The share of Hf replaced by Sn at which HfS2 (CdI2 type) reaches a chosen density

For HfS2 (CdI2 type), the density is to be brought to 4.645 g/cm³, within 0.080 g/cm³, by choosing the share of Hf replaced by Sn. Calculations with rVV10 in VASP at different settings settle the question. Calculations are available only at 0, 25, 50, 75 and 100 %, so the answer has to be chosen from among these settings.

Starting at 100 %, the result is 4.297 g/cm³. We started at one end of the available settings, and the value there is too low. Only the settings on the opposite side can help, so the next run uses 50 % and yields 5.054 g/cm³.

The linear estimate from the last two runs is about 77 %, so the next run is at the nearest available setting, 75 %. It gives 4.665 g/cm³. Since this lies within the tolerance of the target value, we stop here, having made three runs in total.